For ZnAl3GaCdO8 (R3m), the minimum direct gap should reach 2.81 eV, within 0.01 eV. The biaxial strain in the (0001) plane needed is found with PBEsol in the unnamed plane-wave code. The choice is limited to -1.5, -0.75, 0, +0.75 and +1.5 %, since runs are possible only there.

At 0 %, the first run gives 2.84 eV. This is too high, and one run does not show which way to go, so a second run follows at -0.75 %. It gives 2.86 eV. Since the last step went the wrong way, +1.5 %, on the other side, comes next and gives 2.72 eV. The target lies between the results at 0 % and +1.5 %, so the next run is at +0.75 %, between them. It gives 2.82 eV. That lies close enough to the target of 2.81 eV, and the search stops here. Between the runs, exactly 2.81 eV corresponds to about +0.825 %.